Calculations with r2SCAN in GPAW, one candidate at a time, look for a band gap of 2.27 eV within 0.20 eV among 10 crystals that contain potassium. The structures used had been relaxed with PBEsol. The candidates with their known mean atomic mass:

| candidate | structure | mean atomic mass (u) |
|---|---|---|
| KNa2AlF6 | Fm-3m | 22.6 |
| K2MgH4 | I4/mmm | 15.2 |
| KLaHf2O6 | Amm2 | 63.1 |
| RbKMg2F6 | Fm-3m | 28.7 |
| KNa2Ti2AgO6 | C2 | 32.1 |
| KGaSe2 | I-42d | 66.7 |
| K2Au3 | Immm | 133.8 |
| K4AgAuAs2 | C2/m | 76.4 |
| K2Se | antifluorite | 52.4 |
| KGaGeO4 | P6_3 | 35.1 |

Among crystals that contain potassium, those with a higher mean atomic mass have mostly had a smaller band gap in earlier results, which guides the search.

Starting with K2Se: band gap 2.63 eV. Above the target, so a higher mean atomic mass is tried next. KGaSe2, at 66.7 u, gives 2.34 eV. Close enough to 2.27 eV, so this is the crystal sought.